The aim was to find the strain along [001] under uniaxial stress that brings the minimum direct gap of ZnCdTe2 (P-4m2) to 1.49 eV, within 0.01 eV. I calculated it with HSE06@PBE in GPAW 26.7.0. For the structures I relied on a prior relaxation with PBE. I can only run the calculation at the following settings: -1.6, -0.8, 0, +0.8 and +1.6 %.

The first run, at 0 %, gives 1.45 eV.

The value is too low. With a single run the direction is not yet clear, so I tried +1.6 % next, which gives 1.41 eV.

Drawing a straight line through the last two points puts the target at about −1.60 %. At −1.6 %, the closest available setting, the result is 1.49 eV.

The result meets the target of 1.49 eV within the tolerance, so the search ends after three runs.

The runs described above are listed below in chronological order.

| strain (%) | minimum direct gap (eV) |
|---|---|
| 0 | 1.45 |
| 1.6 | 1.41 |
| −1.6 | 1.49 |